Which of these 9 crystals that contain silicon has a minimum direct gap of 5.4 eV, give or take 0.1 eV? We work through them one by one with r2SCAN runs in VASP 6.6.1. All geometries had been relaxed with PBEsol before this step.

We already have the mean atomic mass for all candidates, listed here:

```
candidate        mean atomic mass (u)
HfSiO4 (I4_1md)                    45
Mg2SiSnO6 (R3)                     29
Si3Ge (Pm)                         39
SiGeSn2O8 (I-4)                    39
Si3N4 (P31c)                       20
Si3Ge7 (Imm2)                      59
Si7Ge (Amm2)                       34
Zn2SiSnO6 (R3)                     37
Si3GeC4 (Cm)                       26
```

The choice is guided by earlier results for crystals that contain silicon, where a higher mean atomic mass mostly came with a smaller minimum direct gap. Si7Ge goes first and gives 0.9 eV. Below target. Next is Si3N4, with a lower mean atomic mass (20 u). Result: 5.4 eV. So this crystal is the one the search was after. Done after two runs.